At which pressure does the lattice parameter a of CsOs2O6 (Fd-3m) attain 10.07 Å, within a tolerance of 0.01 Å? This question is addressed by PBEsol calculations in the unnamed plane-wave code. Calculations could be carried out only at 0, 3, 6, 9 and 12 GPa.

The search starts at 6 GPa and returns 10.00 Å. The value obtained so far is too low. Since pressure usually shortens the lattice parameters, the next run used 3 GPa, which gave 10.07 Å. This value lies within the tolerance, and the search therefore ends after two runs.